One at a time, 10 crystals of space group P-43m that contain selenium are calculated with r2SCAN in GPAW 26.7.0 until one has a band gap of 1.3 eV, within 0.1 eV. Relaxation of the structures was done separately, with PBEsol.

The candidates and their known mean atomic mass are as follows:

```
candidate,mean atomic mass (u)
RbK3Na4Se4,50.9
RbHfCu3Se4,85.6
VCu3Se4,69.7
Zn4SeS3,54.6
NbCu3Se4,74.9
Na3CaYSe4,57.1
Zn4Se3S,66.3
TaCu3Se4,85.9
HfTlCu3Se4,98.8
Cs4SeS4,82.1
```

The choice is guided by earlier results for crystals of space group P-43m that contain selenium: where the mean atomic mass is higher, values of band gap are mostly lower.

The first result, for NbCu3Se4, is 1.5 eV.

The value is too high, so Cs4SeS4 is tried next for its higher mean atomic mass of 82.1 u. It gives 1.6 eV.

Moving to Cs4SeS4 took the result away from the target, so the mean atomic mass is only a rough guide. The search goes on. We need to bring the value down, so the next crystal should have a higher mean atomic mass. We pick RbHfCu3Se4 (85.6 u) and get 1.3 eV.

This crystal is the one looked for, found after three runs.